Dependence of the birefringence of Zn2SiO4 (I-42d) on strain along [001] under uniaxial stress

The aim is the strain along [001] under uniaxial stress that brings the birefringence of Zn2SiO4 (I-42d) to -0.040 within 0.001. The calculations use PBEsol in VASP. Calculations are available only at -3, -2, -1 and 0 %.

A first run at 0 % returns -0.023. The first run sat at the edge of the available settings and exceeded the target. The search therefore moved inward to −1 %, where the result was -0.029. The linear estimate from the last two runs places the target near −2.8 %. We run at −3 %, the closest available setting, and obtain -0.040. This value falls within the tolerance, and no further runs are needed.